# Finding the right biaxial strain in the (001) plane for a target strain normal to the plane of Al2CuAgSe4 (I-4)

We want to find the biaxial strain in the (001) plane at which Al2CuAgSe4 (I-4) has a strain normal to the plane of 2.8 %, to within 0.3 %. The calculations use PBEsol in GPAW. Only the settings -2, -1, +1 and +2 % can actually be computed here.

The first run, at −1 %, gives 1.3 %. We are too low at the moment. Recall that a crystal that is stretched in a plane usually gets thinner across it. Following that, we try −2 % next, which gives 2.7 %. This lands close enough to 2.8 %, and we stop.